For ScPO4 (I4_1/amd), we look for the biaxial strain in the (001) plane that brings the minimum direct gap to 5.05 eV, allowing a tolerance of 0.01 eV. Each run is a calculation with LDA in SIESTA. It is worth stating the constraint explicitly: the only settings available for runs are -1, -0.5, 0, +0.5 and +1 %.

Starting at −1 %, we find 5.12 eV. With the first run at one end of the range and its value too high, there is only one direction left to search. 0 % comes next and yields 5.05 eV. This is within the tolerance, and the search is complete after two runs.